At which biaxial strain in its plane does the band gap of GeS (single layer) come to 1.93 eV, give or take 0.02 eV? We answer this with PBE runs in Quantum ESPRESSO. The available settings are limited to -2.4, -1.2, 0, +1.2 and +2.4 %, and the answer must be sought among these.

At 0 % the first run comes out at 1.78 eV. That falls short, but one run isn't enough to pick a direction. At -2.4 % we get 1.44 eV. The linear estimate says about +1.1 %. We ran the nearest available setting, +1.2 %, and got 1.85 eV. Drawing a straight line through the last two points puts the target near +1.9 %. So next is +2.4 %: 1.92 eV. That matches 1.93 eV within the tolerance. Search finished.